**Searching crystals that contain carbon for a chosen minimum direct gap**

The question is which of 12 crystals that contain carbon has a minimum direct gap of 2.3 eV, within 0.1 eV. We calculate the minimum direct gap one candidate at a time, with HSE06 in the unnamed code. For each candidate the mean nearest-neighbour distance is known from earlier calculations, and the values are as follows.

```
candidate     structure  mean nearest-neighbour distance (Å)
SiC              P6_3mc                                 1.88
Al4C3              R-3m                                 1.96
YIn3C3         P6_3/mmc                                 2.31
Mg2C3              C2/m                                 1.68
ScAl3C3        P6_3/mmc                                 2.06
Mg2C       antifluorite                                 2.34
LuIn3C3        P6_3/mmc                                 2.30
ScIn3C3        P6_3/mmc                                 2.27
ScGa3C3        P6_3/mmc                                 2.09
Ca2C       antifluorite                                 2.72
Na2CO3         P6_3/mmc                                 1.68
TiSiC2            P-4m2                                 1.94
```

Among crystals that contain carbon, a larger mean nearest-neighbour distance has mostly gone with a smaller minimum direct gap in earlier results. We use this to decide which candidate to try.

The first candidate is LuIn3C3, and its minimum direct gap comes out as 1.0 eV.

We are below the target, so we move to a smaller mean nearest-neighbour distance and take Al4C3 (1.96 Å). The result is 2.9 eV.

From a linear estimate based on the last two results, the target lies at a mean nearest-neighbour distance of about 2.07 Å. The nearest remaining candidate, ScAl3C3 with 2.06 Å, gives 2.3 eV.

This is the crystal we were looking for, and the search ends here.